For In2O3 (Pbcn), the aim is a volume per atom of 12.991 Å³, within 0.010 Å³. The question is what biaxial strain in the (001) plane gets there, and MACE-MPA-0 calculations in MACE 0.3.16 answer it. The search is confined to 0, +0.5, +1 and +1.5 %, as these are the only settings at which runs can be made.

At 0 %, the starting point, the result is 12.809 Å³. The result so far is too low, and physics points the way: stretching a crystal usually gives it more volume. Moving accordingly to +1 % gives 12.957 Å³. The last step went the right way but not far enough, so the next run goes further, to +1.5 %. It gives 13.030 Å³. Neither +1 % nor +1.5 % lands within the tolerance, although these neighbouring settings give results on either side of 12.991 Å³. The nearer one is +1 %, with 12.957 Å³. Interpolating in a straight line, the target would be reached at about +1.23 %.